The question was at which biaxial strain in the plane normal to [111] the band gap of BaZrO3 (cubic perovskite) reaches 3.12 eV, to within 0.02 eV. I've tried to answer it with PBE calculations in the unnamed code. We can run at 0, +0.5, +1, +1.5, +2 and +2.5 %, but not at anything in between or beyond those.

To begin with I did a run at +1 % and got 3.05 eV. Since the result is below the target and one run says nothing about the direction, I ran a second calculation at +2.5 %, which came to 2.86 eV. Fitting a straight line to the last two runs points to about +0.45 %. The run at +0.5 %, as close to that as the settings allow, gave 3.12 eV. That falls within the tolerance, so no further runs were needed.